### Search among crystals of space group C2/m for a target longitudinal speed of sound

To identify which of 10 crystals of space group C2/m had a longitudinal speed of sound of 6.66 km/s within 0.20 km/s, the candidates were calculated individually with PET-OMat-S in UPET 0.3.1.

The table below gives the mean nearest-neighbour distance of every candidate, as known from previous calculations.

| candidate | mean nearest-neighbour distance (Å) |
|---|---|
| Sc4AlN5 | 2.1877 |
| Pb4Te2SeS | 3.1119 |
| CaScGa8 | 2.6266 |
| CrW7 | 2.7192 |
| Pb3Se2S | 3.0501 |
| ZrTa3C4 | 2.2436 |
| Sc4Ga3N7 | 2.1137 |
| Al5Co2Pt3 | 2.5265 |
| Zr2Hf3C5 | 2.3271 |
| HfTa3C4 | 2.2453 |

Earlier results for crystals of space group C2/m showed that those with a larger mean nearest-neighbour distance mostly had a lower longitudinal speed of sound, and this guided the choice of candidates. The first calculation, for Sc4Ga3N7, yielded 7.97 km/s. As the value exceeded the target, the next candidate was HfTa3C4, whose mean nearest-neighbour distance was larger at 2.2453 Å. The result was 6.24 km/s. A linear estimate based on the last two results gave a mean nearest-neighbour distance of about 2.2134 Å. The candidate Sc4AlN5, with 2.1877 Å, was closest and resulted in 9.66 km/s. The value lay above the target, so the search moved to a larger mean nearest-neighbour distance. For ZrTa3C4, with 2.2436 Å, the calculation gave 6.61 km/s. The crystal was therefore the one sought, and the search concluded.